# Finding the biaxial strain in the (001) plane at which BaSrRu2O6 (Imm2) reaches a target density

The task is to bring the density of BaSrRu2O6 (Imm2) to 6.79 g/cm³, within 0.01 g/cm³, by changing the biaxial strain in the (001) plane. Each run is a MACE-MPA-0 calculation in MACE 0.3.16. The available settings are -2.4, -1.6, -0.8 and 0 %. Runs at any other setting are not possible.

The first run, at 0 %, gives 6.68 g/cm³. So far the result is too low. Because stretching a crystal usually lowers its density, the next setting is -0.8 %. It gives 6.73 g/cm³.

The linear estimate from the last two runs is about -1.76 %. The closest setting we can use is -1.6 %. There the result is 6.79 g/cm³. This meets the target. The search is over after three runs.